The question for this entry: at which biaxial strain in the (11-20) plane does the density of InCuAu2Sn (P3m1) reach 11.785 g/cm³, within 0.010 g/cm³? We answer it with r2SCAN calculations in VASP. The setup allows runs at -4.5, -3, -1.5 and 0 % and at nothing in between.

Our first setting is 0 %. It gives 11.516 g/cm³. The current result is too low. It helps to recall that stretching a crystal usually lowers its density. Following that, we moved to −3 %, with a result of 11.724 g/cm³.

The linear estimate from the two latest results is about −3.9 %. At −4.5 %, the nearest available setting, the result is 11.778 g/cm³. That is within the tolerance, so the search ends here.